## Strain along [010] under uniaxial stress needed for the target density of SiO2 (Cc)

Using PET-OMat-S in UPET, we search for the strain along [010] under uniaxial stress at which the density of SiO2 (Cc) equals 2.144 g/cm³ within 0.004 g/cm³. The available settings are limited to -3.6, -2.4, -1.2 and 0 %.

Run 1 at -3.6 % gives 2.203 g/cm³. So far the result is too high, and stretching a crystal usually lowers its density. The search therefore moves to -1.2 %, giving 2.144 g/cm³. This is within tolerance of the target, so the search ends.